Among 13 films that contain selenium, one is sought whose ionisation energy lies within 0.05 eV of 4.99 eV. Candidates are calculated one after the other, using PBE in VASP. Structures were relaxed beforehand with PBEsol. Earlier calculations provide these values of the band gap:

| candidate | crystal structure | film | band gap (eV) |
|---|---|---|---|
| Pb3Te2Se(10-10) | P-3m1 | 15.5 Å | 0.564 |
| PdSeS(010) | P2_1/c | 5.8 Å | 0.535 |
| InCuSe2(11-20) | P3m1 | 4.1 Å | 1.042 |
| ZrHfSe2O2(010) | – | 7 Å, Se at the surface | 0.217 |
| Pb5Te2Se2S(010) | R3m | 8.8 Å | 1.018 |
| Na3SbSe4(001) | I-43m | 14.8 Å | 1.171 |
| CuAgSnSe3(010) | Cm | 4.1 Å | 0.600 |
| ZnCd2SeS2(010) | Imm2 | 18.2 Å | 1.377 |
| Zn2Cd2Te3Se(11-20) | – | 9 Å, Se at the surface | 1.490 |
| SnSeS(110) | Imma | 10.6 Å | 0.573 |
| Cd5TeSeS3(11-20) | R3m | 8.5 Å | 1.447 |
| Ge3Sn3Te3SeS2(010) | Cm | 6.2 Å | 0.472 |
| SnPb2TeSe2(010) | Imm2 | 12.4 Å | 0.699 |

Within films that contain selenium, the ionisation energy is mostly higher where the band gap is larger. Earlier results show this trend. It guides which candidate comes next.

First candidate: Pb5Te2Se2S(010), with an ionisation energy of 4.71 eV.

This is too low. A crystal with a larger band gap is next: Na3SbSe4(001), with 1.171 eV. It gives 5.65 eV.

The last two points, joined by a straight line, reach the target near a band gap of 1.064 eV. InCuSe2(11-20) is the nearest candidate left (1.042 eV). It gives 5.00 eV.

This crystal is the one sought. The search ends.